Calculations with PBEsol in CP2K 2026.2 were run on 10 films that contain niobium, one at a time, to find one whose electron affinity reached 5.2 eV within 0.1 eV. Geometry: relaxed with r2SCAN prior to the calculations recorded here. The band gap of each candidate was already known from earlier calculations:

| candidate | crystal structure | film | band gap (eV) |
|---|---|---|---|
| MgTaNbO6(100) | P-42_1m | 7.1 Å | 2.79 |
| NbSi3C4(11-20) | R3m | 6.3 Å | 0.25 |
| YNbO4(001) | P2/c | 7.9 Å | 3.57 |
| NbNiO4(001) | P2/c | 9.9 Å | 0.26 |
| NbVO5(010) | Cm | 9.2 Å | 1.67 |
| ScNbO4(001) | P2/c | 7.6 Å | 2.74 |
| Nb2O5(010) | Pmmn | 12.9 Å | 1.28 |
| LiNbO3(11-20) | R3c | 5.1 Å | 3.60 |
| NbAlO4(001) | C2/m | 12.3 Å | 3.22 |
| TaNbO5(010) | P2_1/m | 7.7 Å | 2.38 |

Among films that contain niobium, a larger band gap had mostly gone with a smaller electron affinity in earlier results. The search was steered by this.

The search began with NbNiO4(001). Result: 7.0 eV. Since the value was too high, the next candidate needed a larger band gap. TaNbO5(010), at 2.38 eV, was run and gave 4.2 eV. A straight line through the last two results put the target at a band gap of about 1.62 eV. Of those left, NbVO5(010) came nearest (1.67 eV) and gave 5.2 eV. Its result lay within the tolerance, so this was the crystal looked for. The search ended after three runs.